Finding the pressure at which Al2GaInO6 (R3) reaches the wanted lattice parameter a

At what pressure does Al2GaInO6 (R3) reach a lattice parameter a of 5.014 Å, to within 0.002 Å? I run PBEsol calculations in Quantum ESPRESSO to answer that. I can run the calculations at 0, 2, 4 and 6 GPa and at no other settings.

At 4 GPa, the first run comes out at 5.002 Å. So far the value comes out too low. I choose 2 GPa next because pressure usually shortens the lattice parameters, and it gives 5.015 Å. This lies within the tolerance, so I stop the search.